**Finding a crystal with a set minimum direct gap among crystals of space group P-6m2**

We searched 15 crystals of space group P-6m2 for a minimum direct gap of 2.3 eV within 0.1 eV, running LDA in SIESTA 5.4.2 on one candidate at a time. The geometries used here came from an earlier relaxation with PBE+D3(BJ). The known mean atomic mass of all candidates is given below.

```json
[
  {"candidate": "W3MoSe8", "mean atomic mass (u)": 107},
  {"candidate": "AlBN2", "mean atomic mass (u)": 16},
  {"candidate": "WTeSe", "mean atomic mass (u)": 130},
  {"candidate": "AlGa2N3", "mean atomic mass (u)": 35},
  {"candidate": "AlB5As6", "mean atomic mass (u)": 44},
  {"candidate": "WMoSe4", "mean atomic mass (u)": 99},
  {"candidate": "AlB7N8", "mean atomic mass (u)": 13},
  {"candidate": "WMoS4", "mean atomic mass (u)": 68},
  {"candidate": "AlGaB2N4", "mean atomic mass (u)": 22},
  {"candidate": "MgIn2SiO6", "mean atomic mass (u)": 38},
  {"candidate": "InAlN2", "mean atomic mass (u)": 42},
  {"candidate": "GaAlN2", "mean atomic mass (u)": 31},
  {"candidate": "AlB5P6", "mean atomic mass (u)": 22},
  {"candidate": "WMoSe2S2", "mean atomic mass (u)": 84},
  {"candidate": "ScAl2AsP2", "mean atomic mass (u)": 39}
]
```

For crystals of space group P-6m2, a higher mean atomic mass had mostly come with a smaller minimum direct gap in earlier results, so the search followed that trend. The minimum direct gap of MgIn2SiO6, the first candidate, was 0.7 eV. The value fell short of the target, so we moved to a lower mean atomic mass and took AlB7N8 (13 u), which gave 2.6 eV. The linear estimate pointed to a mean atomic mass of about 17 u. Among the remaining candidates, AlBN2 was nearest with 16 u, and it gave 2.3 eV. That matched the target of 2.3 eV, so the search stopped after three runs.